## Biaxial strain in the (0001) plane as a control on the mean nearest-neighbour distance of MgZn3O4 (P3m1)

Using PBEsol+D3 in SIESTA 5.4.2, we searched for the biaxial strain in the (0001) plane giving a mean nearest-neighbour distance of 1.953 Å for MgZn3O4 (P3m1), to within 0.001 Å. The available runs covered -1.6, -0.8, 0, +0.8 and +1.6 % and no other settings.

We started at 0 %, which gave 1.964 Å.

So far the value had been too high. As stretching a crystal usually moves its atoms apart, the search continued at -1.6 %, where the result was 1.953 Å. The value was within the tolerance, which ended the search.